**Matching a required mean nearest-neighbour distance within crystals that contain tungsten**

Out of 11 crystals that contain tungsten, I want one whose mean nearest-neighbour distance comes to 2.731 Å within 0.030 Å. The calculations use PBEsol in VASP, and I do them for one candidate at a time. For each candidate I already have the mean atomic mass:

| candidate | structure | mean atomic mass (u) |
|---|---|---|
| HfWCN | R3m | 97 |
| Ga12W | Im-3 | 79 |
| WMoGe | R3m | 117 |
| NbV2WO8 | Cmm2 | 42 |
| AlW7 | P2/m | 164 |
| RuWC | R3m | 99 |
| WMoN2 | P-6m2 | 77 |
| NbWCN | P-6m2 | 76 |
| FeW | P4/mmm | 120 |
| TaW3Mo2B2P2 | Pm | 101 |
| VW | Cmmm | 117 |

For crystals that contain tungsten, earlier results link a higher mean atomic mass to a larger mean nearest-neighbour distance in most cases. That guided which candidate I took.

The first calculation, for WMoN2, gives a mean nearest-neighbour distance of 2.164 Å. Below the target, so next comes FeW, whose mean atomic mass is higher at 120 u. It gives 2.567 Å. That is too low, so the next candidate should have a higher mean atomic mass. I chose AlW7, whose mean atomic mass is 164 u. It gives 2.705 Å. That matches the target of 2.731 Å, and the search ends after three runs.